**Screening crystals of space group P6_3mc for a chosen maximum zone-centre phonon frequency without LO shift**

Goal: among 8 crystals of space group P6_3mc, find one whose maximum zone-centre phonon frequency without LO shift is 485.77 cm⁻¹ within 20.00 cm⁻¹. Calculations use PET-OMat-S in UPET 0.3.1, one crystal at a time.

For each candidate, the bulk modulus is known from earlier calculations:

| candidate | bulk modulus (GPa) |
|---|---|
| CdCu2O3 | 109.9 |
| Hf2MoC3 | 165.7 |
| CaCuBi | 46.5 |
| Si3GeC2 | 136.1 |
| TaAlC2 | 161.2 |
| HgZnTe2 | 37.5 |
| SrYMg4 | 33.1 |
| BaSrMg4 | 22.7 |

Earlier results show a trend for crystals of space group P6_3mc. A higher bulk modulus usually comes with a higher maximum zone-centre phonon frequency without LO shift. We choose candidates with this in mind.

We start with HgZnTe2, which gives 175.94 cm⁻¹. Below target. CdCu2O3 has a higher bulk modulus, 109.9 GPa, and gives 480.81 cm⁻¹. That is the crystal we were after. The search ends.